Control of the maximum zone-centre phonon frequency without LO shift of BaSnO3 (cubic perovskite) through the biaxial strain in the (111) plane

Using PBEsol in CP2K 2026.2, we searched for the biaxial strain in the (111) plane at which BaSnO3 (cubic perovskite) has a maximum zone-centre phonon frequency without LO shift of 642 cm⁻¹, within 3 cm⁻¹. Only -3, -2, -1 and 0 % are available as settings for the runs.

We started at -1 %. This gives 619 cm⁻¹.
Too low. The next run, at -3 %, shows which way to go: it gives 663 cm⁻¹.
A straight line through the last two runs reaches the target at about -2.0 %. The nearest available setting is -2 %, which gives 642 cm⁻¹.
The result is close enough to 642 cm⁻¹, so no further runs were needed.